## Finding the strain along [001] under uniaxial stress that gives FeCo3Ni3Pt (P4mm) a wanted density

The task: find the strain along [001] under uniaxial stress at which FeCo3Ni3Pt (P4mm) has a density of 10.76 g/cm³, to within 0.01 g/cm³. Each run is a PET-OMat-S calculation in UPET. Keep in mind that runs can be done at -1, 0, +1 and +2 % and nowhere in between.

We start at −1 % and get 10.87 g/cm³. The current value is too high. Since stretching a crystal usually lowers its density, we choose +1 %, and the result is 10.80 g/cm³. A linear estimate from the last two runs points to about +2.1 %, so we run at +2 %, the closest setting, and get 10.76 g/cm³. That is close enough to the target of 10.76 g/cm³, and we are done after three runs.

The table below lists all runs described above, in the order in which they were made.

\begin{tabular}{lr}
\hline
strain (\%) & density (g/cm³) \\
\hline
-1 & 10.87 \\
1 & 10.80 \\
2 & 10.76 \\
\hline
\end{tabular}